At which biaxial strain in the (11-20) plane does the strain normal to the plane of NiO (R-3m) come to -1.8 %, within 0.2 %? Calculations with PBEsol in VASP 6.6.1 give the answer. Calculations are available only at the following settings: -2.4, -1.2, +1.2 and +2.4 %.

At +1.2 %, the first run gives -1.3 %. We know that a crystal that is stretched in a plane usually gets thinner across it. With the value too high, the next run uses +2.4 % and gives -2.5 %. Neither +1.2 % nor +2.4 %, which are adjacent settings, gives a result within the tolerance, although -1.8 % falls between their results. Of the two, +1.2 % is closer, with -1.3 %. A linear estimate places the crossing at about +1.7 %.